Target film height for Sb2Te3 (single layer): search over the biaxial strain in its plane

This page records a search for the biaxial strain in its plane that gives Sb2Te3 (single layer) a film height of 7.506 Å, within 0.020 Å. All runs were made with PBE+D3(BJ) in Quantum ESPRESSO. Runs can be performed at the following settings only: -3, -1.5, 0, +1.5 and +3 %.

First, +3 % is tried. This gives 7.190 Å.

Too low a value was returned by the first run, made at an extreme setting. This left settings on a single side, of which +1.5 % was taken next. It gave 7.299 Å.

About -1.3 % is obtained as a linear estimate from the last two runs. -1.5 % is the nearest setting available, and 7.515 Å is found there.

With this, the target of 7.506 Å is met within the tolerance, and the search is ended.